The aim is to find the pressure at which ScAl2Ga2N5 (R3m) has a volume per atom of 11.30 Å³, to within 0.03 Å³. Each run uses SCAN in VASP 6.6.1. No setting other than 0, 2.5, 5 and 10 GPa is available for a run.

The search begins at 0 GPa, which gives 11.57 Å³.

The current result is too high, and pressure lowers the volume per atom. This points to 2.5 GPa as the next setting. The run there gives 11.42 Å³.

The last two runs, joined by a straight line, meet the target near 4.5 GPa. Of the available settings, 5 GPa is closest. It gives 11.29 Å³.

The search ends here, after three runs. The result is within the tolerance.